Finding the biaxial strain in the (001) plane that gives AlRu (CsCl type) a chosen Fermi velocity

This example asks at which biaxial strain in the (001) plane the Fermi velocity of AlRu (CsCl type) equals 5.585 ×10⁵ m/s, to within 0.010 ×10⁵ m/s. We answer it by calculations in GPAW 26.7.0 with PBEsol. Calculations are available only at the following settings: -2.4, -1.2, 0, +1.2 and +2.4 %.

The first run, at 0 %, gives 5.673 ×10⁵ m/s. This is too high, and a single run does not show which way to go. So a second run is made at -2.4 %. It gives 5.809 ×10⁵ m/s. From a straight line through the two most recent results, the target lies at about +1.6 %. So the next run is at +1.2 %, the nearest available setting. It gives 5.587 ×10⁵ m/s. The result lies within the tolerance, so no further runs are needed.